# Which of the crystals that contain aluminium has the wanted minimum direct gap

Goal: which of 9 crystals that contain aluminium has a minimum direct gap of 5.72 eV, within 0.10 eV? Minimum direct gap calculated one candidate at a time, with PBE+D3(BJ) in GPAW 26.7.0. Structures were relaxed beforehand with a different method, PBE. Each candidate's mean atomic mass is already available. Here it is.

| candidate | mean atomic mass (u) |
|---|---|
| Al4SbAsP2 (Cm) | 45.8 |
| AlSbO4 (P3_121) | 35.5 |
| Al2InAsP2 (P3m1) | 50.9 |
| AlGa5P6 (Cm) | 46.8 |
| Al6SbAs3P2 (Cm) | 47.5 |
| AlPO4 (P3_121) | 20.3 |
| AlBiO4 (P3_121) | 50.0 |
| AlAsO4 (P3_121) | 27.7 |
| Al2Ga5InN8 (Cm) | 39.3 |

For crystals that contain aluminium, a higher mean atomic mass mostly goes with a smaller minimum direct gap. That is from earlier results. We use it to pick the next candidate.

First candidate: AlSbO4. Minimum direct gap: 2.72 eV.

This is below the target, so a crystal with a lower mean atomic mass is next: AlPO4, with 20.3 u. It gives 5.75 eV.

So this crystal meets the target of 5.72 eV. Search finished after two runs.